Using TASK in GPAW, we search for the strain along [110] under uniaxial stress that gives HfO2 (P4_2/nmc) a band gap of 5.921 eV, within a tolerance of 0.010 eV. The structures used here had already been relaxed with r2SCAN. Keep in mind that the runs are limited to -1, 0, +1 and +2 %.

A first run at 0 % comes out at 6.020 eV. This lies above the target. To see which way the value moves, we run at +1 % as well and get 5.920 eV.

That is within the tolerance, so the search ends here after two runs. Interpolated between the runs, the setting for exactly 5.921 eV comes out near +0.99 %.